## Screening point defects in crystals that contain indium for a given defect formation energy

The task is to find, among 10 point defects in crystals that contain indium, a crystal with a defect formation energy of 1.97 eV, within 0.10 eV. We calculate the defect formation energy for one candidate after another, with PBEsol in CP2K. Earlier calculations provide the maximum shift of a host atom of every candidate, which we collect here.

```
candidate	crystal structure	defect	max. shift of a host atom (Å)
Zr4AlInN2	P-6m2	Al-on-In antisite, −2% biaxial strain in the (0001) plane, cell of 32 atoms	0.0
In2Ni	antifluorite	H interstitial, cell of 25 atoms	0.1
Al3Ga2InAs6	Cm	O interstitial, cell of 25 atoms	0.4
In2Ir	antifluorite	Ir interstitial, cell of 25 atoms	0.1
AlInP2	P-4m2	P vacancy (next to 4 In), −1% biaxial strain in the (001) plane, cell of 31 atoms	0.3
InAgPt3O8	R3m	O vacancy (site 4 of 4), cell of 25 atoms	0.7
Al2GaInN4	I-4	Ga-on-In antisite, cell of 32 atoms	0.1
GaIn2AsP2	P3m1	P vacancy (next to 3 Ga and 1 In), cell of 23 atoms	1.1
Sc2GaInO6	P-3m1	O vacancy (next to 3 Ga and 1 Sc), cell of 29 atoms	0.9
InTlSb4	P6/mmm	In-on-Tl antisite, cell of 36 atoms	0.0
```

In earlier results for point defects in crystals that contain indium, crystals whose maximum shift of a host atom is larger mostly have a defect formation energy that is higher. This gives us a reasonable order in which to try the candidates.

1. The calculation for the O vacancy in Sc2GaInO6 comes first and gives 3.83 eV.
2. That lies above the target, so we look for a smaller maximum shift of a host atom. The choice is the O interstitial in Al3Ga2InAs6, whose maximum shift of a host atom is 0.4 Å, and the result is -1.52 eV.
3. A linear estimate gives a maximum shift of a host atom of about 0.7 Å. Among the remaining candidates, the O vacancy in InAgPt3O8 comes closest at 0.7 Å. It gives 1.96 eV.

This crystal is the one we were looking for, so the search ends here.